# Tuning the minimum direct gap of SiC (wurtzite) by biaxial strain in the (0001) plane

The minimum direct gap of SiC (wurtzite) should come to 3.57 eV, within 0.03 eV. The biaxial strain in the (0001) plane that achieves this is sought with PBEsol in VASP. Runs are possible only at -2, -1, 0, +1 and +2 %.

A first calculation at -2 % returns 4.10 eV. Already at an end of the range, the first run gave a value that is too high. That leaves settings on one side only. Next is -1 %, which gives 3.98 eV. From the last two runs, a linear estimate gives roughly +2.4 %. +2 % is the nearest setting on offer, and it yields 3.59 eV. This lies within the tolerance. Done in three runs.